# Determination of the strain along [100] under uniaxial stress giving a set volume per atom for Ba2RuSnO6 (P4/mmm)

For Ba2RuSnO6 (P4/mmm), which strain along [100] under uniaxial stress gives a volume per atom of 13.918 Å³ within 0.010 Å³? Calculations with PET-OMat-S in UPET 0.3.1 decide. Restriction: the setting is limited to -2, -1, 0, +1 and +2 %.

First result, at 0 %, is 14.046 Å³.

Result so far: too high. Known relation: stretching a crystal usually gives it more volume. Next setting accordingly: −2 %. Value: 13.919 Å³. That meets the target of 13.918 Å³ within the tolerance, so no further run is needed.